### Screening crystals of three elements for a chosen band gap

The task: find, among 12 crystals of three elements, a crystal whose band gap is 1.63 eV within 0.20 eV. We run MVS in VASP 6.6.1, one candidate at a time. The atoms sit where a prior r2SCAN relaxation put them.

Listed below is the known mean atomic mass for each of the candidates.

```
candidate              mean atomic mass (u)
TaNbPd2 (Pccm)                          122
MgGeO3 (Cmcm)                            29
ZrSnO4 (Cmmm)                            46
SnSiO4 (F-43m)                           35
PdIrGe2 (Pmc2_1)                        111
Mg2SeS (I-42d)                           40
TiSnO4 (Cmmm)                            38
Al5Sb3As2 (Imm2)                         65
Cu2AgAu (I4/mmm)                        108
NbRhGe (half-Heusler)                    89
Ga2CoNi (P4/mmm)                         64
LiZnP (half-Heusler)                     34
```

We can use what is known for crystals of three elements. In earlier results, those with a higher mean atomic mass mostly had a smaller band gap, so that is how we pick.

1. The first candidate is NbRhGe, and its band gap comes out as 0.83 eV.
2. That is too low, so the next pick has a lower mean atomic mass: Al5Sb3As2, at 65 u. It gives 1.60 eV.

So this crystal is the one we were looking for.